A target volume per atom among crystals that contain sulfur

Among 16 crystals that contain sulfur, one with a volume per atom of 20.2 Å³ is sought, within 0.5 Å³. The volume per atom comes from r2SCAN runs in the unnamed plane-wave code, one candidate after the other.

The mean atomic mass of each candidate is already known:

\begin{tabular}{lr}
\hline
candidate & mean atomic mass (u) \\
\hline
Zn4TeS3 (P-43m) & 60.7 \\
Cd2TeS (P4/mmm) & 96.1 \\
BeCuS2 (P-4m2) & 34.2 \\
Zn3HgS4 (P-4m2) & 65.6 \\
Cu3AsS4 (I-42m) & 49.2 \\
SiSn3Se7S (P1) & 80.8 \\
ZnS (R3m) & 48.7 \\
Cd4Se3S (Pmmm) & 89.8 \\
LiCSN (R3m) & 16.3 \\
Hg6SeS5 (P3m1) & 120.2 \\
Zr2HfTiS8 (P-4m2) & 55.4 \\
InAgS2 (I4/mcm) & 71.7 \\
Zn4Cd2Se3S3 (Cm) & 68.3 \\
YbS (rock salt) & 102.6 \\
Sn4Se5S3 (Cm) & 80.5 \\
WS3 (P4/nmm) & 70.0 \\
\hline
\end{tabular}

Among crystals that contain sulfur, a higher mean atomic mass has mostly gone with a larger volume per atom in earlier results. The choice follows this trend.

The search starts with InAgS2, which gives 21.1 Å³. The result exceeds the target, so a crystal with a lower mean atomic mass follows. Zn3HgS4, with 65.6 u, gives 21.0 Å³. Too high. Next comes Zn4TeS3, with a lower mean atomic mass of 60.7 u. Result: 21.7 Å³. The result for Zn4TeS3 moved away from the target, against the rule of thumb. So the mean atomic mass is not all that counts. The search continues. Since the value is too high, Cu3AsS4 is tried next for its lower mean atomic mass of 49.2 u. It gives 18.1 Å³. Linear estimate: a mean atomic mass of about 55.9 u. Nearest remaining candidate: Zr2HfTiS8, at 55.4 u. Result: 20.1 Å³. This crystal meets the target of 20.2 Å³, and the search ends after five runs.